We look for a minimum direct gap of 4.6 eV, to within 0.1 eV, among 12 crystals that contain zinc, calculating the candidates one by one with PBE+U in VASP 6.6.1.

The mean atomic mass of each candidate is already known and is listed below.

```
candidate	mean atomic mass (u)
ZrZnO3 (R3c)	41
ZnF2 (rutile)	34
Zn2TeSe (P3m1)	84
ZnGeP2 (I-42d)	50
Zn4Se3S (R3m)	66
HfZn2SiO6 (R3)	43
Zn3CdO4 (P3m1)	47
Li6ZnS4 (P6_3mc)	21
Zn2SiSnO6 (R3)	37
MgZnO2 (P3m1)	30
ZnCdO2 (P-4m2)	52
ZnPbSeS (P3m1)	96
```

Earlier results for crystals that contain zinc show that those with a higher mean atomic mass mostly have a smaller minimum direct gap, and we use this to guide the choice.

ZrZnO3 goes first, with a minimum direct gap of 4.0 eV. The result is below the target, so we pick a crystal with a lower mean atomic mass. ZnF2, at 34 u, gives 4.6 eV. The value agrees with the target within the tolerance, and the search is complete after two runs.